The task is to find the pressure at which TiAl (P4/mmm) has a Drude plasma energy of 5.101 eV, to within 0.030 eV. The calculations use PBEsol in the unnamed plane-wave code. The available settings are 0, 5, 10, 15 and 20 GPa, and no others can be used for a run.

The first run, at 0 GPa, gives 4.933 eV.

The first run used a setting at one end of the range, and its value came out too low. That leaves only settings on one side, so the next run uses 5 GPa, which gives 5.088 eV. Since this lies within the tolerance, we stop here.